At which isotropic strain does the pressure of Ir (fcc) reach 18 GPa, within 2 GPa? Calculations with r2SCAN in the unnamed code answer this. The data set covers -3, -2.5, -2, -1.5, -1 and -0.5 % and no other settings.

Run 1 is at -0.5 %. The result is 6 GPa. So far the result is too low. We know that compressing the lattice raises the pressure. This points to -1 %, which gives 12 GPa. A linear estimate places the target at about -1.50 %. So the next run is at -1.5 %, which gives 19 GPa. The target is met within the tolerance. The search ends after three runs.